Target: a uniaxial stress of 1.55 GPa for Co2SiO4 (spinel), within 0.30 GPa. Setting: strain along [001] under uniaxial stress. Method: MACE-MPA-0 in MACE 0.3.16. Calculations are available only at -2, -1, +1 and +2 %.

The search begins at -1 %, with a result of -1.66 GPa. The value so far is too low. Since more stretching needs more tensile stress, the next run uses +2 %. It gives 2.96 GPa. A straight line through the last two runs reaches the target at about +1.1 %. The nearest available setting is +1 %. It gives 1.55 GPa. This value is close enough to 1.55 GPa. The search is complete after three runs.